Using PBEsol in VASP, I searched for the biaxial strain in the (001) plane at which the calculated band gap of AlGa2As3 (Imm2) equals 0.660 eV to within 0.010 eV. Calculations can be carried out only at the following settings: -0.8, 0, +0.8 and +1.6 %.

The initial calculation at +0.8 % resulted in 0.779 eV. With the result above the target and no direction yet known, I tried −0.8 % next, which gave 0.925 eV. From a linear estimate through the last two points, the target should lie at roughly +2.10 %. I chose +1.6 % as the nearest available setting, which gave 0.664 eV. With this value inside the tolerance, I stopped the search after three runs in total.